### Adjusting strain along [11-20] under uniaxial stress to reach a chosen band gap in InSe (P6_3/mmc)

This search varies the strain along [11-20] under uniaxial stress for InSe (P6_3/mmc). The target band gap is 0.31 eV, within 0.01 eV. Each run is a calculation with LDA in CP2K. The choice of setting is limited to -1, -0.5, 0, +0.5 and +1 %.

The first run, at 0 %, gives 0.28 eV. This is too low. The direction is not yet known, so a second run is made at +0.5 %. It gives 0.24 eV. A straight line through the last two runs reaches the target at about -0.37 %. The nearest available setting is -0.5 %. It gives 0.31 eV. This is within the tolerance. The search ends.

The table lists all runs in the order in which they were made.

| strain (%) | band gap (eV) |
|---|---|
| 0 | 0.28 |
| 0.5 | 0.24 |
| -0.5 | 0.31 |